### Finding the strain along [010] under uniaxial stress that gives HfNb3Si3Ge (Pm) the wanted mean nearest-neighbour distance

This search concerns HfNb3Si3Ge (Pm). We want the strain along [010] under uniaxial stress at which its mean nearest-neighbour distance is 2.5383 Å, within 0.0006 Å. All runs use PBEsol in SIESTA 5.4.2. The available settings are -0.5, 0, +0.5 and +1 %. No other values can be used.

We start at 0 %. The result is 2.5340 Å. So far the result is too low. We use a known fact here: stretching a crystal usually moves its atoms apart. This points to +1 %, which gives 2.5418 Å.

A linear estimate from the last two runs gives about +0.55 %. The nearest setting available is +0.5 %. There we get 2.5379 Å. The result is within the tolerance. The search is done.